The goal is to find the pressure that gives Sr2ZrTiO6 (P4/mmm) a lattice parameter c of 7.945 Å, within 0.004 Å. Calculations with PBEsol in VASP are used for this. We were limited to runs at 0, 2, 4 and 6 GPa.

At 2 GPa, the first run gives 7.972 Å.

So far the result is too high. Since pressure usually shortens the lattice parameters, the next setting should be 4 GPa. The run with 4 GPa gives 7.944 Å.

This value is close enough to 7.945 Å. No further runs are needed.

An interpolation between the runs gives about 3.93 GPa for exactly 7.945 Å.